The question is which biaxial strain in the (111) plane brings the strain normal to the plane of AlRu (CsCl type) to 0.479 %, within 0.090 %. It is answered with AM05 in Quantum ESPRESSO. The data set covers -1.5, -0.75, +0.75 and +1.5 % and no other settings.

We start at +1.5 %. This gives -0.846 %. So far the result is too low. We know that a crystal that is stretched in a plane usually gets thinner across it. This points to +0.75 %, which gives -0.441 %. Drawing a straight line through the last two results puts the target near -0.95 %. The closest setting we can use is -0.75 %. The result is 0.487 %. The result is within the tolerance, so no further run is needed.